Finding a crystal with a given change in volume per atom among oxygen-doped crystals

We searched 13 oxygen-doped crystals for one with a change in volume per atom of 1.99 %, within 0.10 %. Each candidate was calculated in turn with PBE in the unnamed plane-wave code. Earlier calculations give the distance to the site's neighbours of every candidate. These values are listed below.

```
candidate  crystal structure                                                              defect  mean distance to neighbours (Å)
HfWN2                  P-6m2                                           O-doped, cell of 36 atoms                           2.2827
TaNb3AsP3                 Cm                                           O-doped, cell of 24 atoms                           2.4460
Cs3AlF6                Fm-3m                                           O-doped, cell of 40 atoms                           1.8829
Zr2Hf3N5                R-3m                                           O-doped, cell of 30 atoms                           2.3720
Si5GeN8                   Pm                                           O-doped, cell of 28 atoms                           1.8676
Zr6CN3                    R3                                           O-doped, cell of 30 atoms                           2.3259
Hf5C2N3                 R-3m                                           O-doped, cell of 30 atoms                           2.3859
Ta3AlC2             P6_3/mmc                                           O-doped, cell of 48 atoms                           2.2866
Al2PN                   C222  O-doped, +0.8% biaxial strain in the (110) plane, cell of 32 atoms                           2.0651
CrN                   I4/mmm                                           O-doped, cell of 32 atoms                           2.1370
Mn3SnN                  R-3m                                           O-doped, cell of 30 atoms                           2.0468
YSc4InN6                  C2                                           O-doped, cell of 36 atoms                           2.3632
Ta5NbN3                   Cm                                           O-doped, cell of 27 atoms                           2.1807
```

We guided the choice by a trend seen in earlier results for oxygen-doped crystals. Those with a larger distance to the site's neighbours mostly show a smaller change in volume per atom.

1. The first calculation, for O-doped Ta3AlC2, gives 0.13 %.
2. The value is too low. The next candidate, O-doped Al2PN, has a smaller distance to the site's neighbours of 2.0651 Å and gives -2.68 %.
3. The result for O-doped Al2PN runs against the expected trend. So the distance to the site's neighbours does not fully determine the outcome. To raise the result, we chose O-doped Si5GeN8, whose distance to the site's neighbours is smaller (1.8676 Å). This gives 1.95 %.

The result is within the tolerance, so the search ends with this crystal after three runs.